At which share of Ga replaced by In does the electronic permittivity of Ga2TeS2 (I4_1md) reach 5.639, within 0.030? Calculations with r2SCAN in the unnamed plane-wave code answer this. Only the settings 0, 25, 50, 75 and 100 % are available for runs.

First, a run at 75 %. It gives 5.468.

The value is too low. A single run gives no direction, so we try 50 %. The result is 5.639.

This is within the tolerance, and the search ends.